The question here concerns CdTe (zinc blende): for what pressure is its width of the top valence band equal to 2.89 eV, within 0.03 eV? I address it with PBEsol, as implemented in the unnamed plane-wave code. Calculations are available only at the following settings: 0, 3, 7.5 and 10 GPa.

I started the search at 0 GPa, where the value comes out as 2.21 eV. I began at one end of the range of settings, and the result there was too low. All remaining candidates lie on the opposite side, so the second run uses 7.5 GPa. It gives 2.83 eV.

The direction was right, the distance too small. Going on to 10 GPa, I find 3.00 eV. The closest I can get is 7.5 GPa, which gives 2.83 eV. The target of 2.89 eV lies between the results for 7.5 GPa and 10 GPa, neighbouring settings with no other available setting between them, and neither is within the tolerance. Joining the two results by a straight line, I find the target at about 8.4 GPa.